The search covers 16 crystals that contain bismuth and looks for an elastic constant C12 of 105.36 GPa within 4.00 GPa. Each candidate is calculated in turn with MACE-MPA-0 in MACE.

Earlier calculations give the volume per atom of each candidate:

| candidate | volume per atom (Å³) |
|---|---|
| SmYAu2Bi4 (P4mm) | 27.068 |
| KBiO3 (R-3) | 18.080 |
| LaGa2BiO6 (P-3m1) | 14.203 |
| BaFe2BiP (I4mm) | 21.327 |
| LaIn2BiO6 (P-3m1) | 15.879 |
| Sc2AlBiO6 (R32) | 12.677 |
| MgGeBiN (P3m1) | 22.603 |
| Ba2ScBiO6 (P4/mmm) | 15.510 |
| GaInBi2Se6 (P-6m2) | 29.279 |
| AlFeBi2O6 (R3) | 12.356 |
| YBiTeO2 (I4mm) | 20.222 |
| LiSn2BiO6 (R3) | 12.969 |
| Li6BiAs (P4/mmm) | 16.592 |
| Rh2Bi (antifluorite) | 19.825 |
| YAlGaBiO6 (R3) | 11.602 |
| GaAg2BiO4 (P-3m1) | 15.496 |

For crystals that contain bismuth, the elastic constant C12 is mostly lower where the volume per atom is larger, according to earlier results. The next candidate is chosen on this basis.

Starting with YAlGaBiO6, the result is 134.45 GPa. The result lies above the target, so the search moves to a larger volume per atom. GaAg2BiO4, at 15.496 Å³, gives 76.86 GPa. A straight line through the last two results puts the target at a volume per atom of about 13.569 Å³. Of the remaining candidates, LiSn2BiO6 comes nearest (12.969 Å³) and gives 87.50 GPa. Since the value is too low, the next candidate is AlFeBi2O6, whose volume per atom is smaller (12.356 Å³). Result: 106.32 GPa. This is the crystal being looked for. The search ends after four runs.